### Finding the pressure that gives K2Sr8Si3S5 (Fmm2) a desired lattice parameter c

The question here is at which pressure the lattice parameter c of K2Sr8Si3S5 (Fmm2) reaches 10.95 Å, within 0.01 Å. Calculations with r2SCAN in VASP 6.6.1 are used to answer it. Calculations are available only at the following settings: 0, 0.5, 1 and 1.5 GPa.

Starting at 0.5 GPa, the result is 11.02 Å.

With the result too high, we can rely on a simple physical fact: pressure usually shortens the lattice parameters. The setting that this suggests next is 1 GPa, and it gives 10.95 Å.

Since this agrees with 10.95 Å within the tolerance, the search is complete after two runs.